Finding the biaxial strain in the (001) plane that gives Si9Ge5 (C2) a chosen minimum direct gap

The aim here is to find the biaxial strain in the (001) plane at which the minimum direct gap of Si9Ge5 (C2) comes to 0.86 eV, within 0.01 eV. Each step is a PBEsol calculation run in PySCF. Before these calculations, the structures were relaxed using PBE, which is not the method used for the values here. Calculations are available only at -0.8, 0, +0.8 and +1.6 %, so the answer has to be one of these settings.

Starting at 0 %, we find 0.90 eV. Too high so far. Since one run alone does not show which way to go, a second one follows at +1.6 %, yielding 0.76 eV.

Drawing a straight line through the last two results, we expect the target near +0.46 %. We therefore run at +0.8 %, the closest available setting, and obtain 0.86 eV. This lies within the tolerance, so 0.86 eV counts as reached after three runs in total.